# LiAlSi (half-Heusler): setting the change in volume per atom by pressure

This section looks for the pressure that brings the change in volume per atom of LiAlSi (half-Heusler) to -10.0 % within 0.5 %. Each run is a PBEsol calculation in GPAW. The available settings are 2.5, 5, 7.5 and 10 GPa. Nothing in between can be computed.

We start at 7.5 GPa and get -9.0 %. Since the value is too high and one run gives no direction, we try 10 GPa next, which gives -11.3 %. Between 7.5 GPa and 10 GPa there is no further setting to try, and neither of them lands within the tolerance of the target. Of the two, 7.5 GPa comes closest with -9.0 %. If we draw a straight line between the results, -10.0 % is reached at about 8.6 GPa.